**Finding the pressure that gives FeW (Cmmm) a chosen lattice parameter c**

At what pressure does the lattice parameter c of FeW (Cmmm) come to 4.1864 Å, within 0.0060 Å? I answered this with PBE calculations in SIESTA. Only a fixed set of settings was available for the calculations, namely 0, 5, 10 and 15 GPa, so the answer has to be one of these.

At 5 GPa, the first calculation gives 4.1340 Å. It is known that pressure usually shortens the lattice parameters. As the result up to this point was too low, this pointed towards 0 GPa, which gave 4.1874 Å. The result is within the tolerance of the target, so the search finished after two runs.